## Setting the mean nearest-neighbour distance of Ti4TaC5 (R-3m) by adjusting the biaxial strain in the (0001) plane

Target: a mean nearest-neighbour distance of 2.1505 Å for Ti4TaC5 (R-3m), within 0.0020 Å. The biaxial strain in the (0001) plane is varied in PBEsol runs with VASP 6.6.1. We can run at -1.5, -0.75, 0, +0.75 and +1.5 % only.

At 0 %, the first run gives 2.1570 Å. Stretching a crystal usually moves its atoms apart. With the current value too high, the next setting is -0.75 %, which yields 2.1494 Å. This meets the target of 2.1505 Å within tolerance, and no further runs are needed.